A search of films with (010) faces that contain arsenic by electron affinity

There are 12 films with (010) faces that contain arsenic to choose from. The target is an electron affinity of 4.12 eV, with a tolerance of 0.03 eV. The candidates are calculated one after another with PBE in GPAW 26.7.0. These calculations start from structures that had already been relaxed with PBEsol.

For each candidate, the band gap is already known from earlier work. The table shows these values.

```json
[
  {"candidate": "AlGa4InAs2P4(010)", "crystal structure": "Cm", "film": "11.9 Å", "band gap (eV)": 0.87},
  {"candidate": "Al2AsP(010)", "crystal structure": "Pmc2_1", "film": "20.4 Å", "band gap (eV)": 1.39},
  {"candidate": "AlGa2AsP2(010)", "crystal structure": "Cm", "film": "3.9 Å", "band gap (eV)": 1.88},
  {"candidate": "Al2Ga4Sb3As3(010)", "crystal structure": "Cm", "film": "18.8 Å", "band gap (eV)": 0.33},
  {"candidate": "AlIn2Sb2As(010)", "crystal structure": "Imm2", "film": "6.6 Å", "band gap (eV)": 0.25},
  {"candidate": "GaIn2AsP2(010)", "crystal structure": "Imm2", "film": "12.3 Å", "band gap (eV)": 0.97},
  {"candidate": "AlIn2SbAs2(010)", "crystal structure": "Imm2", "film": "8.7 Å", "band gap (eV)": 0.72},
  {"candidate": "Al6Sb3AsP2(010)", "crystal structure": "Cm", "film": "12.4 Å", "band gap (eV)": 0.62},
  {"candidate": "AlIn5As6(010)", "crystal structure": "Cm", "film": "12.7 Å", "band gap (eV)": 0.79},
  {"candidate": "Ga2AsP(010)", "crystal structure": "Cm", "film": "17.6 Å", "band gap (eV)": 1.24},
  {"candidate": "AlInAsP(010)", "crystal structure": "Pm", "film": "10.2 Å", "band gap (eV)": 0.89},
  {"candidate": "Ga2InAsP2(010)", "crystal structure": "Imm2", "film": "12.0 Å", "band gap (eV)": 0.65}
]
```

The choice of candidate follows earlier results. For films with (010) faces that contain arsenic, the electron affinity mostly falls as the band gap rises. The first crystal to be calculated is Al2AsP(010). It gives 3.96 eV. The value lies below the target. A crystal with a smaller band gap is therefore next. This is GaIn2AsP2(010), at 0.97 eV. The result is 4.01 eV. The result falls short of the target. The next crystal needs a smaller band gap. AlIn2SbAs2(010) fits this with 0.72 eV. Its result is 3.95 eV. The result for AlIn2SbAs2(010) moved away from the target, against the rule of thumb. So the band gap is not all that counts. The search continues. Since the value is too low, the search moves to a smaller band gap. The next candidate is AlIn2Sb2As(010), with 0.25 eV. It gives 4.35 eV. I drew a straight line through the last two results. It meets the target at a band gap of roughly 0.52 eV. Al6Sb3AsP2(010) is nearest to this, with 0.62 eV, and gives 4.13 eV. The target of 4.12 eV is met within the tolerance. The search over crystals took five runs.